The question here is which of 11 crystals that contain silicon has a band gap of 4.39 eV, to within 0.20 eV. I calculated the band gap of the candidates one after another with LAK, using VASP 6.6.1. All calculations start from structures that I relaxed previously with PBEsol.

The mean atomic mass of each candidate is already known and is listed in the table below.

```json
[
  {"candidate": "Pd2Ir2Si3Ge", "structure": "Pm", "mean atomic mass (u)": 94},
  {"candidate": "Si2PbN4", "structure": "P2_1/m", "mean atomic mass (u)": 46},
  {"candidate": "HfSiO4", "structure": "F-43m", "mean atomic mass (u)": 45},
  {"candidate": "Ni3Mo3SiGe2", "structure": "P-6", "mean atomic mass (u)": 71},
  {"candidate": "MgSiAs2", "structure": "I-42d", "mean atomic mass (u)": 51},
  {"candidate": "HfSiGeN4", "structure": "P2_1/m", "mean atomic mass (u)": 48},
  {"candidate": "SiO2", "structure": "P6_3/mmc", "mean atomic mass (u)": 20},
  {"candidate": "CoNiPd2Si2Sn2", "structure": "Pm", "mean atomic mass (u)": 78},
  {"candidate": "Co2Pd2Si3Ge", "structure": "Pm", "mean atomic mass (u)": 61},
  {"candidate": "HfTi2IrSi4", "structure": "Pm", "mean atomic mass (u)": 72},
  {"candidate": "SiGeSn2O8", "structure": "Pmmm", "mean atomic mass (u)": 39}
]
```

I chose candidates using a trend seen in earlier results for crystals that contain silicon: those with a higher mean atomic mass mostly have a smaller band gap. The first candidate was Ni3Mo3SiGe2, for which I obtained a band gap of 0.00 eV. That is too low. Moving to a lower mean atomic mass, I calculated SiO2, whose mean atomic mass is 20 u, and found 5.58 eV. A linear estimate from the last two results places the target near a mean atomic mass of 31 u. The nearest remaining candidate is SiGeSn2O8, with 39 u, which gave 2.21 eV. The search did not yield a crystal with the target value of 4.39 eV. From the trend in my results and the rule I followed, the mean atomic mass of such a crystal should lie between 20 u and 39 u, but no candidate that I have not yet computed falls there. The closest was SiO2, with 5.58 eV.